### A screen of crystals of two elements by density

Out of 11 crystals of two elements, which one has a density of 2.85 g/cm³ (within 0.30 g/cm³)? To find out, we calculated the density for the candidates one after the other, using PBE in VASP 6.6.1. For every candidate the mean atomic mass is already known, and we list it here.

```
candidate   structure  mean atomic mass (u)
Si4P            P-6m2                  28.7
RuSn3           Fm-3m                 114.3
Ag2Pb          P4/nmm                 141.0
SiSe3          P6_3/m                  66.2
SiGe4           P-3m1                  63.7
Si4F            Im-3m                  26.3
Ge2Cl           P-3m1                  60.2
Li2Ru       CdI2 type                  38.3
GaAs2        fluorite                  73.2
TiAl3            Cmmm                  32.2
ZrMo3      Cu3Au type                  94.8
```

For crystals of two elements, a higher mean atomic mass usually goes along with a higher density, based on earlier results. This helped us choose the next candidate.

For ZrMo3, our first candidate, we get a density of 8.96 g/cm³. The value is above the target, so we picked Si4F, which has a lower mean atomic mass (26.3 u). Its result is 2.64 g/cm³. That is close enough, so this is the one.